The goal here is to find the thickness of a hydrogen-capped film with (001) faces at which Ge (P4_32_12) has a band gap of 1.41 eV, within 0.03 eV. We answer this with PBE, using SIESTA. You may choose only among 5.4, 7.2, 9 and 10.7 Å, since no other settings can be run.

At 5.4 Å, the first run gives a value of 1.89 eV.

The first run was made at an extreme setting, and the result was above the target. This leaves settings on one side only. We therefore try 7.2 Å next and obtain 1.54 eV.

Since the last step fell short of the target, we go on to 9 Å. The result is 1.39 eV.

Since this is close enough to 1.41 eV, the search is complete.